Finding a crystal with a set formation energy among crystals that contain aluminium

Which of 14 crystals that contain aluminium reaches a formation energy of -0.76 eV/atom, within 0.10 eV/atom? We answer this with MACE-MPA-0+D3(BJ) in MACE, calculating one candidate at a time.

We already know the mean atomic mass of every candidate, as the following table shows.

\begin{tabular}{lrr}
\hline
candidate & structure & mean atomic mass (u) \\
\hline
Al2SeS & P-3m1 & 41.25 \\
Ca2TaAlO6 & P4/mmm & 38.41 \\
Al2GaInSb4 & Pmm2 & 90.69 \\
Al2GaAsP2 & Imm2 & 43.43 \\
Li2LaAlO4 & C2/m & 30.47 \\
Al3InO6 & Cm & 29.18 \\
AlGa4N5 & I-4m2 & 37.59 \\
YAlGaN3 & Cm & 37.94 \\
Al2GaP3 & Imm2 & 36.10 \\
Al2TeSe & P-6m2 & 65.13 \\
Al5InAs5P & Cm & 54.61 \\
AlGaS3 & R32 & 38.58 \\
YAlO3 & R3m & 32.78 \\
YAlO3 & R-3c & 32.78 \\
\hline
\end{tabular}

Earlier results for crystals that contain aluminium show that those with a higher mean atomic mass mostly have a higher formation energy. This guides the choice among the candidates.

The first candidate is YAlO3 (R-3c), with a formation energy of -3.55 eV/atom.

The result falls short of the target. We pick Al2TeSe, with a higher mean atomic mass of 65.13 u, and obtain -0.46 eV/atom.

The last two results, joined by a straight line, point to a mean atomic mass of about 61.99 u. Of the candidates left, Al5InAs5P lies closest with 54.61 u. It gives -0.40 eV/atom.

With Al5InAs5P, the value moves away from the target, which shows that the mean atomic mass is not the only factor at work. Since the value is too high, we move to a lower mean atomic mass and calculate Al2GaAsP2 (43.43 u), which yields -0.48 eV/atom.

Since the value is too high, we move to a lower mean atomic mass and calculate Ca2TaAlO6 (38.41 u), which yields -3.24 eV/atom.

A straight line through the last two results puts the target at a mean atomic mass of about 42.92 u. Among the remaining candidates, Al2SeS comes nearest (41.25 u), and it gives -0.77 eV/atom.

That matches the target of -0.76 eV/atom within the tolerance, and the search ends after six runs.